# Finding the biaxial strain in the (110) plane that gives K2AgF4 (I4/mmm) its wanted volume per atom

We ask at which biaxial strain in the (110) plane the volume per atom of K2AgF4 (I4/mmm) reaches 17.36 Å³, within 0.01 Å³, and answer this with calculations using PBEsol in GPAW. Runs are available at -1.5, -0.75, 0, +0.75 and +1.5 % and at no other settings.

The search starts at 0 %, where the result is 17.42 Å³.

The value so far is too high. Since stretching a crystal usually gives it more volume, the search moves to −0.75 %, which gives 17.36 Å³. This meets the target of 17.36 Å³ within the tolerance, so no further runs are needed.